There are 13 crystals of four elements to choose from, and the goal is a formation energy of -2.379 eV/atom within 0.090 eV/atom. Candidates are calculated in turn with PBE in GPAW. Earlier calculations give the mean nearest-neighbour distance for every candidate, listed below.

| candidate | mean nearest-neighbour distance (Å) |
|---|---|
| Ti2Pt2SiGe (R3m) | 2.552 |
| Ga2InSb2As (I-4m2) | 2.651 |
| InFe2Co4Si (R-3m) | 2.402 |
| ZrTiMoN3 (Pm) | 2.114 |
| CoNiSi2Ge2 (P4mm) | 2.378 |
| ScPb2SbO6 (Fm-3m) | 2.182 |
| Cs4Ga3BSe12 (P1) | 2.596 |
| FeCoNi2B2 (Fmm2) | 2.132 |
| KLaTi2O6 (I-42m) | 2.104 |
| TiTaCoRu (P4mm) | 2.648 |
| Ti4CoNi3Si4 (Pm) | 2.396 |
| Al4Sb2AsP (P3m1) | 2.522 |
| SrTiNi2Sb2 (R3m) | 2.560 |

Among crystals of four elements, a larger mean nearest-neighbour distance has mostly gone with a higher formation energy in earlier results, so the next candidate is chosen accordingly.

1. For Ti4CoNi3Si4, the first candidate, the result is -0.832 eV/atom.
2. That is too high, so the next pick has a smaller mean nearest-neighbour distance: ZrTiMoN3, with 2.114 Å. It gives -1.212 eV/atom.
3. To bring the value down, the next candidate has a smaller mean nearest-neighbour distance: KLaTi2O6 (2.104 Å). The result is -2.985 eV/atom.

No hit this time. The computed values point to a mean nearest-neighbour distance between 2.104 Å and 2.114 Å for the crystal we are after, and no remaining candidate sits in that range. KLaTi2O6 came closest with -2.985 eV/atom.